This search looked for a crystal among 14 crystals that contain germanium whose minimum direct gap was 4.2 eV to within 0.2 eV. Each candidate was calculated separately with WC in Quantum ESPRESSO 7.5. All structures used here had been relaxed beforehand with r2SCAN. Values of mean atomic mass, available in advance for all candidates, are listed here.

```
candidate   structure  mean atomic mass (u)
GeSnO4           P321                 42.56
GeSnO4          F-43m                 42.56
TiGeN2O            Cc                 32.90
BeAg2GeS4         I-4                 53.20
ZrSiGeO6           P2                 31.99
TiGeO4           P312                 30.75
Ge6Te5Se           Cm                 96.06
Ba2ZrGeO6       Fm-3m                 53.45
Zr3GeO8          Pmmm                 39.52
Si3Ge5           P3m1                 55.93
SiGeO4           P2_1                 27.45
SiGeO4          F-43m                 27.45
GeO2             Pbcn                 34.88
GeBi2Te2S2         Cm                115.70
```

In earlier results for crystals that contain germanium, a smaller minimum direct gap was mostly found where the mean atomic mass was higher. This trend guided the search.

Starting with TiGeN2O, the result was 2.7 eV. To bring the value up toward the target, SiGeO4 (F-43m) was taken next for its lower mean atomic mass of 27.45 u. The result was 4.3 eV. With a result within the tolerance around the target of 4.2 eV, this crystal was taken as the match after two runs.